Our search covers 9 crystals with the rock-salt structure. The target is an effective hole mass of 0.479 mₑ with a tolerance of 0.030 mₑ. Each step is one calculation with LDA in FLEUR MaX-R8.1. The crystal structures were relaxed beforehand with PBEsol, a different method from the one used for these values.

Earlier calculations provide a useful starting point. The table lists the minimum direct gap of every candidate.

```
candidate  minimum direct gap (eV)
CsF                          5.533
MgO                          4.668
LiBr                         4.868
CsI                          3.665
SrS                          2.687
MgS                          3.595
KBr                          4.115
KH                           3.059
NaBr                         3.841
```

For crystals with the rock-salt structure, earlier results suggest a pattern. Where the minimum direct gap is larger, the effective hole mass is mostly larger as well. We let this guide the search.

Our first calculation is for KH. The effective hole mass is 1.029 mₑ. Too high. To bring the value down, we move to a smaller minimum direct gap. The next candidate is SrS with 2.687 eV, and it gives 0.491 mₑ. This is within the tolerance of the target, so this crystal is the one we were looking for.